Searching crystals of two elements for a set effective hole mass

We searched 12 crystals of two elements for an effective hole mass of 0.224 mₑ within 0.040 mₑ, running rSCAN in GPAW 26.7.0 on one candidate at a time. Structural relaxation had been done separately, with PBEsol. Each candidate's band gap, taken from earlier calculations, is given in the table.

| candidate | band gap (eV) |
|---|---|
| Ga2O3 (R-3c) | 3.400 |
| Lu2O3 (R-3c) | 4.600 |
| NaH (rock salt) | 4.320 |
| CaSe (rock salt) | 2.434 |
| NaCl (rock salt) | 5.908 |
| Al2O3 (R-3c) | 7.011 |
| CdSe (zinc blende) | 1.027 |
| In2S3 (R-3c) | 1.079 |
| CaS (rock salt) | 2.733 |
| Ga2S3 (R-3c) | 1.108 |
| HfO2 (Pca2_1) | 4.940 |
| Al2S3 (R-3c) | 2.875 |

In earlier results for crystals of two elements, the effective hole mass was mostly larger when the band gap was larger. The candidates were chosen with this in mind.

First, In2S3 was calculated and gave 0.706 mₑ.

This was too high, so the next candidate had a smaller band gap: CdSe, at 1.027 eV. It gave 0.225 mₑ.

It met the target of 0.224 mₑ, so no further crystals were examined.